For 12 crystals of space group I4_1/amd that contain oxygen, the task is to find one whose Young's modulus equals 159.43 GPa within 7.00 GPa, by calculating the Young's modulus of single candidates in UPET with PET-OMAD-S.

Values of mean nearest-neighbour distance from earlier calculations are given for all candidates in the following table.

| candidate | mean nearest-neighbour distance (Å) |
|---|---|
| YVO4 | 1.80 |
| ScPO4 | 1.65 |
| InPO4 | 1.66 |
| BaCu2O2 | 1.98 |
| CaCrO4 | 1.76 |
| TiO2 | 1.93 |
| LuAsO4 | 1.82 |
| GeO2 | 1.87 |
| SnO2 | 2.06 |
| LaVO4 | 1.84 |
| SrCu2O2 | 1.95 |
| ZrCO4 | 1.52 |

In earlier results for crystals of space group I4_1/amd that contain oxygen, the mean nearest-neighbour distance and the Young's modulus mostly move in opposite directions: a larger mean nearest-neighbour distance goes with a lower Young's modulus. This trend is used in selecting the next candidate.

Starting with CaCrO4, a value of 82.46 GPa was obtained.

Being below the target, the result points to a smaller mean nearest-neighbour distance. For ScPO4 (mean nearest-neighbour distance 1.65 Å), the calculation gave 213.38 GPa.

Joining the last two results by a straight line, the target corresponds to a mean nearest-neighbour distance of approximately 1.70 Å. The calculation for InPO4, the nearest remaining candidate at 1.66 Å, gave 164.14 GPa.

The value falls within the tolerance, so the search was stopped at this crystal.